## Choice of share of Ge replaced by Sn for a target volume per atom in GeTe (R3m)

Problem: at which share of Ge replaced by Sn does the volume per atom of GeTe (R3m) reach 32.43 Å³, within 0.20 Å³? Calculations with HSE06 in VASP answer this. Runs can be carried out at 0, 25, 50, 75 and 100 % and at no other setting.

The first run, at 50 %, gives 30.60 Å³. Too low. To find the direction, a second run follows at 100 %, with the result 32.43 Å³. The tolerance is met, so no further run is needed.